# Searching crystals of four elements for a target maximum zone-centre phonon frequency without LO shift

Which of 14 crystals of four elements has a maximum zone-centre phonon frequency without LO shift of 659.83 cm⁻¹, to within 20.00 cm⁻¹? The maximum zone-centre phonon frequency without LO shift is calculated for one candidate at a time, with PBE in SIESTA 5.4.2.

We already know the mean atomic mass of all the candidates. The values are listed below.

```
candidate,mean atomic mass (u)
Sr2TiNbO6 (I4/m),41.2
Ba2LaNbO6 (C2/m),60.2
GaInSbP (R3m),84.3
LaZnSbSe (P4/nmm),101.3
Sr2Ca2Sb2O (Imm2),73.6
SrGaSnH (P3m1),69.3
Lu2AlGaO6 (R3),54.3
TaPb2BiO6 (P4/mmm),90.0
AlGa2SbN2 (P3m1),52.7
CuPdSnBi (Pmm2),124.4
Zn2HgTe2Se (P3m1),110.9
MgTiNi2Bi2 (R3m),101.3
NiCu2AuSn4 (P3m1),107.2
TiSnPb2O6 (I4/m),67.7
```

Earlier results for crystals of four elements show that those with a higher mean atomic mass mostly have a lower maximum zone-centre phonon frequency without LO shift, and we use this to guide the choice.

First, GaInSbP is calculated, giving a maximum zone-centre phonon frequency without LO shift of 320.28 cm⁻¹. This is too low, so the next candidate should have a lower mean atomic mass: Lu2AlGaO6, with 54.3 u. It gives 647.64 cm⁻¹. This crystal meets the requirement, so no further candidates need to be checked.